## Identifying, among hafnium-doped crystals, a crystal of given substitution energy

Among 15 hafnium-doped crystals, one with a substitution energy of 2.158 eV to within 0.050 eV is sought. Candidates are calculated one after another, using MACE-MPA-0 in MACE 0.3.16. The distance to the site's neighbours of each candidate is known from earlier calculations and is listed below.

| candidate | crystal structure | defect | mean distance to neighbours (Å) |
|---|---|---|---|
| Li | bcc | Hf-doped, cell of 54 atoms | 3.022 |
| ZrO2 | Pca2_1 | Hf-doped, cell of 24 atoms | 2.164 |
| Ba2ZrTiO6 | Fm-3m | Hf-doped, cell of 40 atoms | 2.111 |
| ScNi2 | cubic Laves | Hf-doped, cell of 24 atoms | 2.877 |
| ScTaO4 | P2/c | Hf-doped, cell of 24 atoms | 2.102 |
| Y3SiBrN4 | P-43m | Hf-doped, cell of 36 atoms | 2.360 |
| W | bcc | Hf-doped, cell of 32 atoms | 2.792 |
| TaRe2 | I4/mmm | Hf-doped, cell of 27 atoms | 2.794 |
| Ti2WMoSi4 | Pmm2 | Hf-doped, cell of 32 atoms | 2.875 |
| ZnS | P6_3mc | Hf-doped, cell of 32 atoms | 2.424 |
| YScIn2N4 | Pmmm | Hf-doped, cell of 32 atoms | 2.266 |
| TiTaSi2 | Immm | Hf-doped, cell of 32 atoms | 2.874 |
| Ta2Ni3 | P4/nmm | Hf-doped, cell of 40 atoms | 2.662 |
| Ba2ZrO4 | I4/mmm | Hf-doped, cell of 35 atoms | 2.104 |
| Ti5Se4 | I4/m | Hf-doped, cell of 27 atoms | 2.754 |

Earlier results show that for hafnium-doped crystals the substitution energy is mostly higher when the distance to the site's neighbours is larger. The choice of candidates follows this trend.

The first calculation, for Hf-doped ZrO2, gives -0.586 eV. The result is too low. The next candidate therefore has a larger distance to the site's neighbours: Hf-doped Li, at 3.022 Å, which gives 2.126 eV. This lies within the tolerance, which identifies this crystal as the one sought.